Tuning the pressure of WC (P-6m2) by isotropic strain

For WC (P-6m2), the isotropic strain that gives a pressure of 10.7 GPa, within 1.0 GPa, is sought with LDA calculations in the unnamed code. Only the settings -3, -2.5, -2, -1.5, -1, -0.5, +0.5, +1, +1.5, +2, +2.5 and +3 % are available for runs.

The search starts at -1 % and gets 13.7 GPa.

It is known that compressing the lattice raises the pressure. With the current value too high, the next setting is +1.5 %, giving -17.3 GPa.

The results at -1 % and +1.5 % bracket the target. At +0.5 %, between them, the result is -6.2 GPa.

The target lies between the results at -1 % and +0.5 %, so -0.5 % is next. It gives 6.6 GPa.

The search ends without a match. The target of 10.7 GPa falls between the results for -1 % and -0.5 %, both outside tolerance. -1 % comes closest with 13.7 GPa, and linear interpolation puts the target at about -0.79 %.